For ZnCdO2 (P-4m2), find the share of Cd replaced by Mg at which the volume per atom comes to 12.3 Å³ within 0.1 Å³. Each run is a calculation with PBE in GPAW. Results can be obtained for 0, 33.3, 66.7 and 100 %, and for no other settings.

At 66.7 %, the first run gives 12.9 Å³.

Since the value is too high and a single run gives no direction, a second run follows at 33.3 %, with 13.6 Å³.

By a linear estimate from the last two runs, the target lies near 95 %. The closest setting available, 100 %, gives 12.3 Å³.

Here the result meets the target of 12.3 Å³ within the tolerance, and the search is finished.